Choice of pressure for a target volume per atom in AlGa5Sb6 (P3m1)

This entry determines, by MACE-MPA-0 calculations in MACE, the pressure at which AlGa5Sb6 (P3m1) attains a volume per atom of 28.32 Å³ within 0.10 Å³. Only the settings 0, 1.5, 3, 4.5 and 6 GPa are open to calculation.

At 0 GPa the result is 29.84 Å³. With the value too high at this point, I use the fact that pressure lowers the volume per atom. Accordingly I run 1.5 GPa next, which gives 29.01 Å³. A straight line through the last two runs reaches the target at about 2.7 GPa. The nearest setting available is 3 GPa, which gives 28.29 Å³. This meets the target of 28.32 Å³ within the tolerance, so no further run is needed.